The volume per atom of Nb2W (P-3m1) is to be brought to 16.78 Å³, within 0.01 Å³, by adjusting the biaxial strain in the (0001) plane. All runs use PBEsol in GPAW 26.7.0. Calculations are available only at the following settings: -0.5, 0, +0.5 and +1 %.

The search begins at 0 %, which gives 16.72 Å³.

At this stage the result is too low. It is known that stretching a crystal usually gives it more volume. The search therefore moves to +0.5 %, where the value is 16.78 Å³. This meets the target within the tolerance. The search concludes after two runs.